Target: an effective electron mass of 0.24 mₑ, tolerance 0.01 mₑ, among 16 crystals that contain arsenic. The calculations use WC in FLEUR and treat one candidate at a time. Structure relaxation precedes these calculations and uses PBE.

From earlier calculations, the candidates have the following band gaps:

```
candidate           band gap (eV)
Al2AsP (R3m)                 1.30
BaSr2AsP (P4mm)              1.05
Al4SbAs3 (P-43m)             0.65
Ga5InAs3P3 (P3m1)            0.34
BaCd2AsP (P4mm)              0.30
BaCa2AsP (P4mm)              1.55
Cs2AgAsCl6 (Fm-3m)           1.20
Al4Sb3As (P-43m)             0.67
Al2BAs2P (Imm2)              0.49
Al2GaAs3 (P3m1)              0.83
Al4AsP3 (Amm2)               1.23
CdAs2O6 (P-31m)              1.82
AlIn2AsP2 (P3m1)             0.69
Mg2AsI (R3m)                 0.64
BaMg2AsP (P4mm)              1.12
Li4Zn4AsP3 (P-43m)           0.94
```

Earlier results on crystals that contain arsenic guide the selection. Where the band gap is larger, the effective electron mass is mostly larger as well.

The candidate Cs2AgAsCl6 goes first and gives 0.33 mₑ.

Since the value is too high, we choose Al2GaAs3, whose band gap is smaller at 0.83 eV. Its result is 0.06 mₑ.

A linear estimate points to a band gap of roughly 1.08 eV. The closest remaining candidate is BaSr2AsP, with 1.05 eV. It yields 0.27 mₑ.

A straight line through the last two results puts the target at a band gap of about 1.02 eV. Of the remaining candidates, Li4Zn4AsP3 comes closest (0.94 eV) and gives 0.24 mₑ.

This crystal is the one the search looks for, and the search ends after four runs.